Finding the strain along [1-100] under uniaxial stress that gives Co3Si (P6_3/mmc) the wanted uniaxial stress

At which strain along [1-100] under uniaxial stress does the uniaxial stress of Co3Si (P6_3/mmc) reach 5.650 GPa, within 0.600 GPa? We answer this with MACE-MPA-0 calculations in MACE. The workflow accepts only -3, -1.5, +1.5 and +3 % as settings, so the answer has to come from this list.

Starting at −3 %, we obtain −5.981 GPa. So far the result is too low. We know that more stretching needs more tensile stress, so the next run uses −1.5 % and gives −3.047 GPa. The linear estimate from the last two runs points to about +2.9 %, so we run the nearest setting, +3 %, and get 5.699 GPa. This lies within the tolerance, so the search stops here after three runs.